Screening crystals of the NiAs type for a specified density

It was to be found which of 11 crystals of the NiAs type reaches a density of 7.50 g/cm³, within 0.30 g/cm³. For this, the candidates were calculated one at a time with LDA, using VASP.

Known values of the mean atomic mass for all candidates are listed below.

```
candidate	mean atomic mass (u)
NiSb	90
CuI	95
RhTe	115
KI	83
HfB	95
NaH	12
CaO	28
KBr	60
CaSe	60
TiH	24
KF	29
```

Among crystals of the NiAs type, earlier results indicate that the density is mostly higher where the mean atomic mass is higher. This served as a guide in the search. A value of 3.99 g/cm³ was obtained for CaSe, the first candidate. Too low a result was obtained, and the next candidate, CuI, was picked for its higher mean atomic mass of 95 u. Its result is 7.37 g/cm³. This agrees with the target of 7.50 g/cm³ within the tolerance, and the search was concluded with this crystal. In total, two runs were made.